Question: which of 10 crystals of two elements reaches a minimum direct gap of 1.77 eV, within 0.20 eV? Candidates are taken one by one and calculated with G0W0@PBEsol in VASP. These values rest on structures relaxed earlier with r2SCAN+rVV10. Each candidate's mean atomic mass is known beforehand:

| candidate | mean atomic mass (u) |
|---|---|
| MoTe2 (P6_3/mmc) | 117 |
| GaN (P-6m2) | 42 |
| Te2C (Pa-3) | 89 |
| BN (P6_3/mmc) | 12 |
| Te2C (Pbcn) | 89 |
| WSe2 (P6_3/mmc) | 114 |
| BN (P-6m2) | 12 |
| WTe2 (P6_3/mmc) | 146 |
| AlN (P-6m2) | 20 |
| WS2 (P6_3/mmc) | 83 |

To choose among the candidates, we use what earlier results show for crystals of two elements: a higher mean atomic mass mostly comes with a smaller minimum direct gap. For WTe2, the first candidate, the result is 1.28 eV. Since the value lies below the target, we take WSe2, whose mean atomic mass is lower at 114 u. Its result is 1.93 eV. The result is within the tolerance. This is the crystal we were searching for.